**Which of the crystals that contain antimony reaches a target isotopically pure lattice thermal conductivity at 300 K**

Using PBEsol in VASP, we calculate the isotopically pure lattice thermal conductivity at 300 K of 13 crystals that contain antimony one after another until one reaches 10.7 W/(m K) within 0.7 W/(m K).

For each candidate, the Debye temperature is known from earlier calculations and appears in the table below.

```
candidate       structure  elastic Debye temperature (K)
VRuSb        half-Heusler                            313
InBSbP               P3m1                            353
ZnSnSb2             I-42d                            215
LuPdSb       half-Heusler                            264
Al2GaIn2Sb5           R3m                            231
Al4Sb3As              R3m                            298
AlIn2Sb3            I-4m2                            218
ScNiSb       half-Heusler                            409
GaSb                 R-3m                            246
Al5Sb3P2              R3m                            340
ScPtSb       half-Heusler                            300
Ga3Sb2P              Imm2                            297
Al2InSb3             P3m1                            246
```

For crystals that contain antimony, earlier results link a higher Debye temperature to a higher isotopically pure lattice thermal conductivity at 300 K in most cases, which directs the search.

The first candidate, ScNiSb, gives 15.7 W/(m K). To bring the value down, we select InBSbP, whose Debye temperature of 353 K is lower, and obtain 33.4 W/(m K). For InBSbP, the value departs from the target instead of approaching it, so Debye temperature only partly guides the choice. We proceed with further candidates. Being above the target, this points to a crystal with a lower Debye temperature, and ZnSnSb2, at 215 K, yields 10.5 W/(m K). This crystal is the one sought, and the search ends.